## Adjusting the pressure to set the Fermi velocity of FeNiPd2 (P2/m)

To determine at which pressure the Fermi velocity of FeNiPd2 (P2/m) comes to 3.092 ×10⁵ m/s (within 0.006 ×10⁵ m/s), we performed a series of PBEsol calculations with GPAW. Runs can be carried out only at 0, 4, 8 and 12 GPa, with no intermediate settings.

At 0 GPa, the initial run returns 2.979 ×10⁵ m/s. With the first run placed at one end of the range of settings and its result too low, all remaining candidates lie on a single side. Among them, 4 GPa comes next, and it gives 3.019 ×10⁵ m/s. A straight line through the last two runs reaches the target at about 11.3 GPa. The nearest available setting is 12 GPa, which gives 3.091 ×10⁵ m/s. With this result inside the tolerance, the search stops, having taken three runs in total.